This part asks at which biaxial strain in the (10-10) plane the in-plane stress of GaIn3O6 (R3) comes to −1.4 GPa, with a tolerance of 0.3 GPa. To answer this, calculations were run with CHGNet 0.3.0 in the chgnet package. Calculations can only be carried out at the following settings: -1.6, -0.8, +0.8 and +1.6 %.

The value at +1.6 %, the first setting tried, is 3.0 GPa. The current result is too high. From physics it is known that more stretching needs more tensile stress. Following this, the next run used +0.8 % and gave 1.5 GPa. A straight line through the last two runs reaches the target at about −0.75 %. The nearest setting available is −0.8 %, which gives −1.4 GPa. Since this lies within the tolerance, no further runs are needed.

The following table gathers every run from this section, listed in the order they were made.

| strain (%) | in-plane stress (GPa) |
|---|---|
| 1.6 | 3.0 |
| 0.8 | 1.5 |
| −0.8 | −1.4 |